The maximum gap near the Fermi level of Si2GeN4 (Pm) as a function of share of Si replaced by Sb

The question is at which share of Si replaced by Sb the maximum gap near the Fermi level of Si2GeN4 (Pm) reaches 2.68 eV, within 0.30 eV. Calculations with PBE in VASP 6.6.1 answer it. Calculations are available only at 0, 8.33, 12.5 and 25 %, so the answer must be chosen from these settings.

In the first run, at 25 %, the value obtained is 0.72 eV. The opening run, at the outermost setting, returned a value that is too low. The remaining candidates all lie on one side of it, so 12.5 % follows, with a result of 1.68 eV.

Still short of the target, the search continues in the same direction at 8.33 %, which yields 1.89 eV. The last step went the right way but not far enough, so the next run goes further, to 0 %. It gives 3.50 eV. The target of 2.68 eV falls between the results for the neighbouring settings 0 % and 8.33 %, yet both miss it by more than the tolerance. The nearest result is 1.89 eV for 8.33 %. Linear interpolation places the target at about 4.2 %.